## Finding the pressure that gives AlBAsN (P-6m2) a chosen lattice parameter c

The aim is to find the pressure giving AlBAsN (P-6m2) a lattice parameter c of 5.826 Å, accurate to 0.030 Å. Each run is a PET-OMAD-S+D3(BJ) calculation in UPET 0.3.1. Only the settings 0, 1.5, 3 and 4.5 GPa are available for runs.

A first calculation at 0 GPa yields 6.475 Å. The current value is too high. It is known that pressure usually shortens the lattice parameters, so 1.5 GPa is the sensible next step. The run at 1.5 GPa gives 6.242 Å. From a straight line through the last two runs, the target should lie near 4.2 GPa. A run at 4.5 GPa, the nearest setting on offer, gives 5.806 Å. That is within the tolerance, and the search is complete.